# Screening crystals of space group P-4m2 for a chosen maximum zone-centre phonon frequency without LO shift

Here the question was which of 13 crystals of space group P-4m2 reaches a maximum zone-centre phonon frequency without LO shift of 366.0 cm⁻¹, to within 10.0 cm⁻¹. The candidates were done one after another with PET-OMAD-S+D3(BJ) in UPET.

For each candidate, the mean atomic mass is already known, as listed below.

\begin{tabular}{lr}
\hline
candidate & mean atomic mass (u) \\
\hline
Al2AsP & 39.96 \\
In2AsP & 83.88 \\
Al2SbAs & 62.66 \\
KMgScN2 & 27.27 \\
GaBAs2 & 57.59 \\
Cd2TeSe & 107.85 \\
Cd6SeS5 & 76.14 \\
GaInP2 & 61.62 \\
GaInSb2 & 107.02 \\
CdZnS2 & 60.48 \\
Ga2SbAs & 84.03 \\
Ga2AsP & 61.34 \\
GaAlSb2 & 85.06 \\
\hline
\end{tabular}

Among crystals of space group P-4m2, a higher mean atomic mass has mostly gone with a lower maximum zone-centre phonon frequency without LO shift in earlier results. I used that to guide the choice. I started with GaBAs2, which gives 612.8 cm⁻¹. The result is above the target. I therefore moved to a crystal with a higher mean atomic mass, namely GaInSb2 (107.02 u), which gives 210.7 cm⁻¹. A linear estimate from the last two runs gives a mean atomic mass of roughly 87.93 u. The nearest crystal still available is GaAlSb2 (85.06 u), with a result of 335.4 cm⁻¹. From a linear estimate based on the last two results, a mean atomic mass of about 79.67 u is needed. Among the remaining crystals Cd6SeS5, at 76.14 u, is nearest to that. It gives 295.8 cm⁻¹. The result for Cd6SeS5 moved away from the target, against the rule of thumb, so the mean atomic mass is not all that counts. The search goes on. Since the value falls short, the next candidate is Al2SbAs, whose mean atomic mass of 62.66 u is lower. The result is 361.5 cm⁻¹. This crystal is the answer, since its result is within the tolerance of the target.